Which strain along [0001] under uniaxial stress gives LuSc2AlO6 (P-6m2) the wanted volume per atom

This search finds the strain along [0001] under uniaxial stress that gives LuSc2AlO6 (P-6m2) a volume per atom of 12.28 Å³, within 0.02 Å³. Each run is a PET-OMat-S calculation in UPET 0.3.1. Only the settings -3, -1.5, 0, +1.5 and +3 % can be computed.

The first run, at 0 %, gives 12.19 Å³.

So far the result is too low. Because stretching a crystal usually gives it more volume, the search moves to +3 %. The result there is 12.38 Å³.

Drawing a straight line through the last two points puts the target near +1.4 %. At +1.5 %, the nearest available setting, the value is 12.28 Å³.

That result meets the target of 12.28 Å³ within the tolerance. The search stops after three runs.